The target is a transverse strain of −0.354 % for SrBi2O6 (P-31m), with a tolerance of 0.040 %. We vary the strain along [0001] under uniaxial stress and calculate each setting with MACE-MPA-0 in MACE 0.3.16. For this question the available settings are -3, -1.5, +1.5 and +3 %. Intermediate values cannot be run.

The first run, at +1.5 %, gives −0.192 %. The result so far is too high, and a crystal that is stretched in one direction usually shrinks across it. On that basis the search continues with +3 %, which returns −0.368 %. That is close enough to the target of −0.354 %, and the search stops after two runs. For reference, interpolating between runs gives about +2.88 % as the setting for exactly −0.354 %.